Question: which of 12 films that contain oxygen has an electron affinity of 1.592 eV, within 0.100 eV? Method: HSE06@PBE in GPAW, one candidate per run. The geometries used here come from an earlier relaxation with r2SCAN. Earlier calculations provide these values of the band gap:

| candidate | crystal structure | film | band gap (eV) |
|---|---|---|---|
| LaTaSiGeO8(100) | I-4m2 | 6.9 Å | 4.82 |
| ZrSiGe2O8(100) | Cmmm | 9.3 Å | 2.73 |
| LiGaO2(010) | Pna2_1 | 9.6 Å | 4.55 |
| Li2GeO3(100) | Cmc2_1 | 14.5 Å | 5.65 |
| GaAgO2(11-20) | R-3m | 6.0 Å | 2.08 |
| YClO(100) | P4/nmm | 7.7 Å | 6.01 |
| In2O3(100) | C2/m | 11.6 Å | 2.08 |
| CdSeO4(100) | Pmn2_1 | 13.1 Å | 3.98 |
| Na3PN2O6(010) | Imm2 | 5.2 Å | 4.37 |
| BaO2(001) | I4/mmm | 10.1 Å | 4.11 |
| ZrSiO4(110) | I4_1/amd | 7.0 Å | 6.19 |
| GeSnO4(100) | P-42_1m | 4.6 Å | 4.30 |

Earlier results for films that contain oxygen show that a larger band gap mostly goes with a smaller electron affinity. This guides the choice of candidates.

Starting with In2O3(100) gives 5.366 eV. The result is above the target. The next candidate should have a larger band gap. Li2GeO3(100), at 5.65 eV, gives 1.856 eV. Linear estimate from the last two results: band gap of about 5.92 eV. Nearest remaining candidate: YClO(100), at 6.01 eV. Result: 1.671 eV. The crystal meets the target. No further candidates are needed.